## Search among crystals that contain tellurium for a given density

Among 11 crystals that contain tellurium, one is sought whose density lies within 0.1 g/cm³ of 6.0 g/cm³. The density is obtained candidate by candidate from PET-OMat-S calculations in UPET. The following table gives the known mean atomic mass of every candidate.

```
candidate            mean atomic mass (u)
Zn2TeS (Cm)                          72.6
Be2HgTe2S (P3m1)                     84.3
NaLiIn2Te2 (P-3m1)                   85.8
Pb6TeSe5 (P-6m2)                    147.1
La2NiSiTe6 (P4/mmm)                 113.0
Al3InCu2Au2Te8 (C2)                 108.6
Al2TeS2 (I4_1md)                     49.1
Pb3TeSe2 (I4/mmm)                   151.2
BiSbTe2Se (Imm2)                    133.0
MgZn5Te3Se3 (P3m1)                   80.9
MgZn4Te4Se (Imm2)                    87.5
```

Within crystals that contain tellurium, earlier work shows that a higher density is mostly found together with a higher mean atomic mass, and candidates are chosen accordingly.

For MgZn5Te3Se3, the first candidate, the density comes out at 4.9 g/cm³. The value lies below the target, so La2NiSiTe6, whose mean atomic mass of 113.0 u is higher, is calculated next, giving 6.4 g/cm³. Linear estimation from the last two results points to a mean atomic mass near 104.4 u. Al3InCu2Au2Te8, whose mean atomic mass is 108.6 u, is the closest left, and it gives 6.0 g/cm³. With the target of 6.0 g/cm³ met within the tolerance, the search ends here, after three runs, with this crystal.